## Tuning the band gap of PtS2 (CdI2 type) through the number of layers

Which number of layers gives PtS2 (CdI2 type) a band gap of 0.30 eV? A result within 0.06 eV counts as a hit. Runs are made with LDA in FLEUR. Before these calculations, all structures were relaxed with PBE+D3(BJ). Only a fixed set of settings is available. These are 1, 2, 3 and 4 layers.

At 3 layers, the first run gives 0.48 eV.

We are above the target. With one run, the trend is unknown. The next run is at 1 layer and gives 1.72 eV.

The last step went the wrong way. So the next run is at 4 layers, on the other side. It gives 0.33 eV.

This result matches 0.30 eV within the tolerance. So the search is complete.